Calculations with PBE+D3(BJ) in VASP 6.6.1 serve to determine the strain along [100] under uniaxial stress at which ReMo3S8 (Imm2) reaches a volume per atom of 17.05 Å³, within 0.01 Å³. The accessible settings are limited to -1.5, -0.75, 0, +0.75 and +1.5 %, and no intermediate values can be run.

The first run, at 0 %, gives 17.15 Å³. It is known that stretching a crystal usually gives it more volume. With the current value too high, the search moves to -0.75 %, and the run returns 17.08 Å³. Right direction, but not far enough yet. At -1.5 %, further along, the result is 17.01 Å³. Since -1.5 % and -0.75 % are adjacent settings whose results enclose the target of 17.05 Å³, no further setting can be tried, and neither result is within the tolerance. The closest value is 17.08 Å³, from -0.75 %. By linear interpolation, the target would be reached at about -1.07 %.